Which of 12 hafnium-doped crystals that contain oxygen has a change in volume per atom of 2.3 %, within 0.1 %? To find out, the change in volume per atom was calculated for one candidate after another with PBEsol in the unnamed plane-wave code.

The table below lists the distance to the site's neighbours of each candidate, taken from earlier calculations.

```
candidate,crystal structure,defect,mean distance to neighbours (Å)
Ti2O3,R-3c,"Hf-doped, cell of 40 atoms",2.086
LaTaO4,Cmc2_1,"Hf-doped, cell of 24 atoms",2.509
In2Si2O7,C2/m,"Hf-doped, cell of 33 atoms",2.087
LaAlO3,R-3c,"Hf-doped, cell of 40 atoms",2.607
WO3,P4/nmm,"Hf-doped, cell of 32 atoms",2.020
K2TaNbO6,Pm,"Hf-doped, cell of 40 atoms",2.067
MgO,rock salt,"Hf-doped, cell of 54 atoms",2.178
LuTa2InO8,P2,"Hf-doped, cell of 48 atoms",2.102
LiLa2FeO6,R-3,"Hf-doped, cell of 40 atoms",2.431
Ta3VO10,Amm2,"Hf-doped, cell of 42 atoms",2.007
TaBiO4,P-1,"Hf-doped, cell of 24 atoms",2.083
TiNbO4,I-4m2,"Hf-doped, cell of 30 atoms",2.070
```

Among hafnium-doped crystals that contain oxygen, previous results show that the change in volume per atom is mostly smaller where the distance to the site's neighbours is larger, so the choice was guided by the distance to the site's neighbours.

The search started with Hf-doped LaTaO4, giving a change in volume per atom of −3.6 %. The value is below the target, so the next candidate has a smaller distance to the site's neighbours. This is Hf-doped Ta3VO10 (2.007 Å), which gives 2.3 %. The result is within the tolerance of the target, which means this is the crystal being looked for. The search took two runs.